The aim here is to find the pressure at which the lattice parameter c of W2SeS3 (P3m1) reaches 11.5200 Å, within 0.0200 Å. This is done with calculations using GFN1-xTB in tblite 0.8.0. Calculations can only be carried out at the following settings: 0, 1.5, 3 and 4.5 GPa.

Starting at 3 GPa, the calculated value is 11.3908 Å.

Because pressure usually shortens the lattice parameters, and the value at this point is too low, it makes sense to move to 1.5 GPa. This run gave 11.5080 Å.

With this value inside the tolerance, the search is finished.